We look for the strain along [100] under uniaxial stress at which Ge2SeS (P2_1/m) has a band gap of 0.719 eV, within 0.008 eV. All runs use PBEsol in FLEUR MaX-R8.1. Relaxation of the structures was done earlier, with rev-vdW-DF2. Calculations can be run at -2.4, -1.6, -0.8 and 0 % and at no other settings.

The first run, at -1.6 %, gives 0.768 eV.

This is too high, and one run does not show which way to go, so a second run follows at -2.4 %. It gives 0.717 eV.

This is close enough to the target, and the search ends after two runs.